### Search over biaxial strain in the (001) plane for a target density of HfO2 (Pca2_1)

This search looks for the biaxial strain in the (001) plane at which HfO2 (Pca2_1) reaches a density of 10.883 g/cm³, within 0.020 g/cm³. I ran the calculations with PET-OMAD-S in UPET. Only the settings -1.5, -0.75, 0, +0.75 and +1.5 % are open to me for calculations.

The first run, at 0 %, gave 10.665 g/cm³.

The value so far is too low. Since stretching a crystal usually lowers its density, I moved to -1.5 %, which gave 10.886 g/cm³.

The result lies within the tolerance of the target, so no further runs are needed.